The question is which of 11 crystals of space group P3m1 has a bulk modulus of 41.48 GPa, within 8.00 GPa. I calculate the bulk modulus with PBEsol in VASP, one candidate at a time.

I collected the mean nearest-neighbour distance of the candidates from earlier calculations in the following table.

| candidate | mean nearest-neighbour distance (Å) |
|---|---|
| Sn3TeSeS | 2.9554 |
| ScAgS2 | 2.4765 |
| CuAgBrCl | 2.3812 |
| NbCrC | 2.0320 |
| Zn3CdSe4 | 2.4649 |
| CdSiN2 | 1.8326 |
| Mg2TeS | 2.5325 |
| Si5Sn | 2.3841 |
| CaAlSiH | 2.0903 |
| Mg4SiSnO8 | 1.8632 |
| HfWC | 2.1720 |

Earlier results for crystals of space group P3m1 show that those with a larger mean nearest-neighbour distance mostly have a lower bulk modulus. This relation guides the choice among the candidates.

The first candidate is NbCrC, with a bulk modulus of 239.41 GPa. The value lies above the target, which points to a larger mean nearest-neighbour distance. The next candidate is Mg2TeS, with 2.5325 Å, and it yields 43.75 GPa. That matches the target of 41.48 GPa, and the search ends after two runs.